### Finding the biaxial strain in the (0001) plane that gives VWTe2S2 (P3m1) a desired density of states at the Fermi level

The question here is at which biaxial strain in the (0001) plane the density of states at the Fermi level of VWTe2S2 (P3m1) reaches 0.37 states/eV per atom, within 0.01 states/eV per atom. Calculations with PBE+D3(BJ) in VASP 6.6.1 are used to answer it. Calculations are available only at the following settings: 0, +1.5, +3 and +4.5 %.

We begin at 0 % and obtain 0.28 states/eV per atom. The opening run was placed at the edge of the range of settings. Its result fell short of the target, which leaves only the settings on one side to explore. Moving to +1.5 % gives 0.32 states/eV per atom. From a linear estimate based on the last two runs, the target should be reached near +3.4 %. The closest setting we can use is +3 %, and it yields 0.37 states/eV per atom. The result lies within the tolerance of the target value, so no further runs are needed.